For Si2GeSn (Cm), the aim is a transverse strain of 0.285 %, within 0.030 %, by adjusting the strain along [100] under uniaxial stress. Each run is calculated with PBEsol in VASP. Calculations are available only at -1, -0.5, +0.5 and +1 %.

The first run, at +0.5 %, gives −0.147 %.

It is known that a crystal that is stretched in one direction usually shrinks across it. As the current value is too low, the next run uses −1 % and gives 0.299 %.

This is close enough to the target, and two runs suffice.